**Choosing the biaxial strain in the (100) plane that gives HfWO5 (Pmn2_1) its target minimum direct gap**

Find the biaxial strain in the (100) plane that brings the minimum direct gap of HfWO5 (Pmn2_1) to 1.06 eV within 0.01 eV. Calculations use PBE in VASP 6.6.1. Calculations can only be run at the following settings: -1, 0, +1 and +2 %.

The first run, at -1 %, gives 0.88 eV. Since the first run was already at an end of the range and came out too low, all remaining settings lie on one side. +1 % is next and gives 1.02 eV. A straight line through the two latest results meets the target near +1.6 %, so the next run is at +2 %: 1.06 eV. That is close enough to the target, so we stop here.